### A target formation energy among crystals of 5 elements

Which of 14 crystals of 5 elements has a formation energy of −2.5188 eV/atom, within 0.1000 eV/atom? We calculate the formation energy for one candidate at a time, with PBE in VASP. The mean atomic mass needs no new calculation. The table shows it for each candidate.

```
candidate,mean atomic mass (u)
Mg2ZnCd2Hg3Te8 (Cm),122.6
In4Tl4I3Br4Cl (I4mm),125.8
LaCeTa2SeS (P4mm),125.3
RbHf2AlSO5 (Pmmm),58.1
Al4Ga4Si3GeO20 (P1),27.0
BaSrHfSnO6 (Pmmm),61.8
Na3Sc3Ag6AsP5 (P3),60.0
Zn2Cd3Te2Se2S (Cm),91.3
Al3B3Bi2SbAs3 (Cm),73.2
HfSi2GeN4O2 (P1),39.5
BaCaYTaO6 (F-43m),54.3
In4Tl4IBr4Cl3 (I4mm),114.4
SrLiLaZr3O9 (P3m1),43.4
Mg5ZnHg2Se4S4 (P1),64.5
```

The choice follows a trend from earlier results for crystals of 5 elements: a higher mean atomic mass mostly comes with a higher formation energy.

The first candidate is Al3B3Bi2SbAs3. Its formation energy comes out as 0.1306 eV/atom.

Above the target. Next comes Al4Ga4Si3GeO20, with a lower mean atomic mass of 27.0 u. It gives −2.4551 eV/atom.

This crystal fits the target of −2.5188 eV/atom. We end the search here.